We ask at which biaxial strain in the (0001) plane the band gap of Li2TaNbO6 (R-3) reaches 2.88 eV, within 0.01 eV, and answer this with PBEsol calculations in Quantum ESPRESSO. No settings other than -2, -1, 0, +1 and +2 % were considered in the runs.

A first calculation at 0 % gives a value of 2.86 eV. The value lies below the target. Since one run alone cannot show the direction, we try +1 % next and obtain 2.83 eV. A straight line through the last two runs reaches the target at about -0.7 %. The nearest available setting is -1 %, which gives 2.88 eV. The value falls within the tolerance, and the search stops here, having used three runs.